## Screening crystals that contain gallium for a target elastic constant C44

Calculations with PET-OMat-S in UPET are carried out on 11 crystals that contain gallium, one at a time, to find one with an elastic constant C44 of 83 GPa, within 3 GPa.

Earlier calculations provide the mean nearest-neighbour distance for every candidate, as summarised in the following table.

| candidate | structure | mean nearest-neighbour distance (Å) |
|---|---|---|
| Ga2NiPt4Re | R-3m | 2.620 |
| VGaPb2O6 | P4/mmm | 2.075 |
| GaIn4Sb3As2 | R3m | 2.730 |
| TaGa3 | I4/mmm | 2.701 |
| Al5Ga3B2As10 | R3m | 2.360 |
| YGa2Ni2C | I4/mmm | 2.198 |
| GaIn5P6 | P31m | 2.498 |
| AlGaCu | half-Heusler | 2.504 |
| GaTlAs2 | P4/mmm | 2.920 |
| AlGa4InAs6 | P3m1 | 2.507 |
| Ga3W2 | P4/m | 2.592 |

Among crystals that contain gallium, a larger mean nearest-neighbour distance has mostly been found together with a lower elastic constant C44 in earlier results, and the search is directed accordingly.

Starting with AlGa4InAs6, the result obtained is 29 GPa.

Since the result falls short of the target, the next candidate should have a smaller mean nearest-neighbour distance. VGaPb2O6, at 2.075 Å, is selected and yields 84 GPa.

This crystal is therefore the one sought, and the search ends after two runs.